# Target uniaxial stress for LaLuAl2O6 (I-42m): search over the strain along [110] under uniaxial stress

The uniaxial stress of LaLuAl2O6 (I-42m) is to be brought to 3.25 GPa, within 0.40 GPa, by choice of the strain along [110] under uniaxial stress. Runs at several settings are calculated with PBE in VASP. Runs may be carried out at -2, -1, +1 and +2 %, and at no other settings.

A first run at +1 % gives 2.26 GPa.

Because more stretching needs more tensile stress, a value that is too low indicates on which side the next setting should lie. The setting +2 % was taken and yielded 4.32 GPa.

The search ends without a setting inside the tolerance. Of the two neighbouring settings +1 % and +2 %, whose results enclose the target of 3.25 GPa, the closer one is +1 %, at 2.26 GPa. Linear interpolation between them places 3.25 GPa at about +1.5 %.